Which strain along [0001] under uniaxial stress gives CdS (wurtzite) the right isotopically pure lattice thermal conductivity at 300 K

Here we're looking for the strain along [0001] under uniaxial stress that gives CdS (wurtzite) an isotopically pure lattice thermal conductivity at 300 K of 15.74 W/(m K), within 0.05 W/(m K). The calculations are done with PBEsol in the unnamed plane-wave code. The runs are limited to -2, -1, 0, +1 and +2 %, with nothing in between.

First try: +1 %, which gives 15.60 W/(m K). We're under the target. To see which way things go, we try +2 %, and that gives 15.72 W/(m K). This result meets the target within the tolerance, and with two runs made, we're finished.